# Searching crystals that contain sodium for a target band gap

We search 13 crystals that contain sodium for a band gap of 4.78 eV, with a tolerance of 0.20 eV, calculating one candidate at a time with r2SCAN in the unnamed plane-wave code.

The following table gives the mean nearest-neighbour distance for each candidate, as found in earlier calculations.

| candidate | structure | mean nearest-neighbour distance (Å) |
|---|---|---|
| Na3CrI6 | P-31c | 2.90 |
| NaGa2CuTe4 | I-42m | 2.66 |
| NaNiO2 | C2/m | 2.00 |
| NaGdInHg | P4/nmm | 3.18 |
| NaScBi2As2 | Pmm2 | 2.86 |
| Na2H6SeSO10 | P1 | 1.34 |
| NaLi3H8N4 | C2 | 1.30 |
| BaNaZrBiO6 | F-43m | 2.25 |
| NaNbO3 | R-3 | 1.98 |
| KNaTa2Se6 | P4/mmm | 2.74 |
| NaLi3Cu4O4 | Imm2 | 1.89 |
| NaCr2S4 | P2/m | 2.45 |
| KNaMnCl6 | P312 | 2.43 |

Earlier results for crystals that contain sodium show that those with a larger mean nearest-neighbour distance mostly have a smaller band gap, and we use this to guide the choice.

The first candidate is KNaMnCl6, whose band gap comes out at 1.69 eV. To bring the value up, we pick a crystal with a smaller mean nearest-neighbour distance: Na2H6SeSO10, at 1.34 Å. This gives 4.80 eV. The target of 4.78 eV is met within the tolerance, so this is the crystal we wanted.